Using PBEsol in Quantum ESPRESSO 7.5, candidates from 9 crystals of three elements are calculated one after another until one has a mean nearest-neighbour distance of 2.4389 Å, within 0.0300 Å.

Each candidate's mean atomic mass is known beforehand, as listed below.

| candidate | mean atomic mass (u) |
|---|---|
| ZrRuTe (half-Heusler) | 106.63 |
| LiAg3Cl4 (Pm-3m) | 59.04 |
| La3CdHg2 (P-3m1) | 155.05 |
| HfCdO3 (cubic perovskite) | 67.78 |
| FeCoN2 (P-4m2) | 35.70 |
| AlGaO3 (R-3) | 28.94 |
| VMnP2 (P-3m1) | 41.96 |
| InAuPd3 (Cm) | 126.21 |
| LaAl4Co (Pmma) | 50.96 |

Earlier results show a pattern for crystals of three elements. Those with a higher mean atomic mass mostly also have a larger mean nearest-neighbour distance, which guides the next pick.

First: InAuPd3, with a mean nearest-neighbour distance of 2.7343 Å. That is too high, so a crystal with a lower mean atomic mass is next: ZrRuTe, at 106.63 u. It gives 2.7085 Å. Too high. Next comes HfCdO3, with a lower mean atomic mass of 67.78 u, giving 2.1983 Å. Outcome: no match. The results and the search rule set a window for mean atomic mass from 67.78 u to 106.63 u. No untried candidate lies in the window. The closest result was 2.1983 Å, for HfCdO3.